Which of 12 crystals that contain titanium has a bulk modulus of 169.67 GPa, within 8.00 GPa? The bulk modulus is calculated for one candidate at a time with SevenNet-0 in SevenNet 0.13.0.

The volume per atom of each candidate is known from previous calculations:

\begin{tabular}{lrr}
\hline
candidate & structure & volume per atom (Å³) \\
\hline
Ti2NClF2 & Pmmm & 13.7 \\
KTiSn2O6 & Amm2 & 19.8 \\
TiNb2C & R-3m & 15.1 \\
Zr3TiSe8 & Amm2 & 30.5 \\
TiSnPb2O6 & P4/mmm & 13.3 \\
Ti4CrFe2Pt & R3m & 13.8 \\
ZrTiInN & P-6m2 & 16.1 \\
TiMoCN & R3m & 10.0 \\
TiNbSi3Ge & C2 & 15.0 \\
TiGeO4 & Cmmm & 10.3 \\
Hf3TiC3N & R3m & 11.8 \\
TiNi3 & Cu3Au type & 11.7 \\
\hline
\end{tabular}

In earlier results for crystals that contain titanium, the bulk modulus is mostly lower when the volume per atom is larger. This is used to choose the next candidate.

For TiMoCN, the first candidate, the bulk modulus comes out as 260.01 GPa.

Too high. The next choice is ZrTiInN, whose volume per atom is larger at 16.1 Å³. It yields 141.29 GPa.

A linear estimate from the last two results gives a volume per atom of about 14.6 Å³. The closest remaining candidate is TiNbSi3Ge (15.0 Å³), which yields 140.17 GPa.

With TiNbSi3Ge, the result went the wrong way, so the volume per atom is not all that counts. The search goes on from here. Since the value is below the target, a candidate with a smaller volume per atom follows: TiSnPb2O6, at 13.3 Å³. Result: 167.53 GPa.

It matches the target of 169.67 GPa. Search complete after four runs.